For YPtSn (half-Heusler), the share of Sn replaced by Ge giving a density of 9.093 g/cm³ (within 0.010 g/cm³) is determined by r2SCAN calculations in the unnamed code. Only the settings 0, 25, 50, 75 and 100 % are accessible to the calculations.

At 100 %, the first run yields 8.967 g/cm³. With the value of the first run too low at the extreme setting, the search can proceed in one direction only. It continues with 75 %, giving 9.030 g/cm³. The last two runs, joined by a straight line, point to about 50 %. The nearest setting, 50 %, gives 9.094 g/cm³. This satisfies the target within tolerance, and the search ends.

The runs, listed in the order in which they were made:

```
share replaced (%)  density (g/cm³)
100                           8.967
75                            9.030
50                            9.094
```